Among 11 crystals of three elements, the search looks for an effective electron mass of 0.276 mₑ, allowing 0.010 mₑ. Each candidate is calculated separately with PBEsol in FLEUR. The structures used here come from a prior relaxation with PBE.

From earlier calculations, the band gap is known for each candidate. The values are:

```json
[
  {"candidate": "PbClF", "structure": "P6_3/mmc", "band gap (eV)": 3.425},
  {"candidate": "Cs3Rb2Cl5", "structure": "P4/mmm", "band gap (eV)": 4.720},
  {"candidate": "SrCa2F6", "structure": "I4/mmm", "band gap (eV)": 6.733},
  {"candidate": "MgHgS2", "structure": "P3m1", "band gap (eV)": 0.658},
  {"candidate": "LiInO2", "structure": "R-3m", "band gap (eV)": 2.151},
  {"candidate": "Al4SbP3", "structure": "Amm2", "band gap (eV)": 0.340},
  {"candidate": "AlInO3", "structure": "R3c", "band gap (eV)": 2.205},
  {"candidate": "BaSrF4", "structure": "P4/mmm", "band gap (eV)": 6.314},
  {"candidate": "Cs3Tl2Cl5", "structure": "P4/mmm", "band gap (eV)": 3.434},
  {"candidate": "Ba4PbO5", "structure": "I4/mmm", "band gap (eV)": 1.173},
  {"candidate": "LaScO3", "structure": "P3m1", "band gap (eV)": 3.427}
]
```

For crystals of three elements, earlier results link a larger band gap to a larger effective electron mass in most cases. Candidates are chosen with this in mind.

The first candidate is LiInO2. Its effective electron mass comes out as 0.313 mₑ.

Above target, so the next candidate is Ba4PbO5, with a smaller band gap of 1.173 eV. It gives 0.281 mₑ.

This matches 0.276 mₑ within the tolerance. The search ends here.